The aim was to find the share of In replaced by Ga for which InTe (I4/mcm) has a lattice parameter c of 6.7573 Å, to a tolerance of 0.0200 Å. Calculations were carried out with PBE in VASP. Runs are available at 0, 25, 50, 75 and 100 % and at no other settings.

We began at 0 %, which yielded 7.2312 Å.

An extreme setting was used for the first run, and its value exceeded the target. The remaining candidates therefore all lay to one side of it. Moving to 25 % gave 7.1960 Å.

The value moved towards the target without reaching it. A further calculation at 75 % returned 6.9764 Å.

The last step moved in the right direction but not far enough, so the next calculation was made further on, at 100 %. It gave 6.7446 Å.

The result is within the tolerance, and no further runs were needed. In total the search took four runs.